**Band gap of BiSbTe3 (single layer) as a function of biaxial strain in its plane**

This record follows a search for the biaxial strain in its plane that brings the band gap of BiSbTe3 (single layer) to 0.72 eV, within 0.01 eV. All runs used PBEsol in VASP. Calculations are available only at the following settings: -1, -0.5, 0, +0.5 and +1 %.

The search begins with a run at +0.5 %. The result is 0.69 eV. This value is too low. With only one run we cannot tell in which direction to move, so we try -0.5 % next and get 0.77 eV. Drawing a straight line through the last two results, we expect the target at about +0.12 %. The run at 0 %, the nearest setting we can use, gives 0.73 eV. This meets the target within the tolerance. In total the search took three runs.